At which biaxial strain in the (0001) plane does the density of C (P6_3/mmc) come to 2.35 g/cm³, within 0.01 g/cm³? This was determined from rev-vdW-DF2 calculations performed in Quantum ESPRESSO. Runs are available at -1, -0.5, 0, +0.5 and +1 % and at no other settings.

The first run was performed at 0 % and gave 2.30 g/cm³.

The current result was too low, and given that stretching a crystal usually lowers its density, the appropriate next setting was -0.5 %. This run returned 2.33 g/cm³.

The last two results, joined by a straight line, point to about -0.83 %. A calculation at the nearest available setting, -1 %, gave 2.36 g/cm³.

The result is within the tolerance, and no further runs were needed. In total the search took three runs.